### Finding the strain along [001] under uniaxial stress that gives HfTi2Ta3N6 (Pmm2) the wanted volume per atom

For HfTi2Ta3N6 (Pmm2), I look for the strain along [001] under uniaxial stress that brings the volume per atom to 10.395 Å³, with a tolerance of 0.006 Å³. Each run is an r2SCAN calculation in the unnamed plane-wave code. The settings at which I am able to carry out runs are -1.5, -0.75, 0, +0.75 and +1.5 %.

A run at 0 % comes first, and it yields 10.452 Å³. My result is too high at this point. Since stretching a crystal usually gives it more volume, the next setting should be -1.5 %. It gives 10.393 Å³. At -1.5 % the value is 10.393 Å³, which meets the target of 10.395 Å³. This took two runs. An interpolation between the runs suggests that exactly 10.395 Å³ corresponds to about -1.449 %.